## The biaxial strain in the (0001) plane that gives Zn (hcp) a chosen phonon-limited resistivity at 300 K

The task is to find a biaxial strain in the (0001) plane for Zn (hcp). At that biaxial strain in the (0001) plane, the phonon-limited resistivity at 300 K should be 9.2 μΩ cm, within 0.2 μΩ cm. Calculations with r2SCAN in the unnamed code answer this. The settings at which a calculation may be performed are restricted to -1, 0, +1 and +2 %.

The search begins at +2 %. There the value is 8.0 μΩ cm.

An end setting was tried first, and the value was too low. The remaining settings all lie on one side of it. Next comes +1 %, which gives 9.3 μΩ cm.

The value is close enough to the target. No further runs are needed.

An interpolation between the runs gives a setting of about +1.08 % for exactly 9.2 μΩ cm.